## Finding a suitable elastic constant C11 among crystals of space group P4/mmm that contain silicon

Which of 8 crystals of space group P4/mmm that contain silicon has an elastic constant C11 of 110 GPa, within 10 GPa? To answer this, we calculate the elastic constant C11 with PET-MAD-S 1.6 in UPET 0.3.1, one candidate at a time.

The table below lists the volume per atom of each candidate, taken from earlier calculations.

| candidate | volume per atom (Å³) |
|---|---|
| Sr6SiSN2 | 26.30 |
| TaNbSi2 | 16.71 |
| BaAl4Si3 | 21.40 |
| ZrHfSi2 | 19.12 |
| LuIn2Si | 21.31 |
| ZrSiN2 | 11.26 |
| TiNbSi2 | 16.52 |
| SiPbB12 | 10.17 |

Among crystals of space group P4/mmm that contain silicon, earlier results show a general pattern: where the volume per atom is larger, the elastic constant C11 is mostly lower. This helps guide the search.

1. Our first choice is ZrSiN2, and its elastic constant C11 turns out to be 350 GPa.
2. Too high. BaAl4Si3, with a larger volume per atom of 21.40 Å³, comes next. It yields 85 GPa.
3. A linear estimate from the two most recent results suggests a volume per atom of roughly 20.44 Å³. The closest candidate left is LuIn2Si, at 21.31 Å³, which yields 116 GPa.

With this result the search ends: this crystal is the one that was looked for.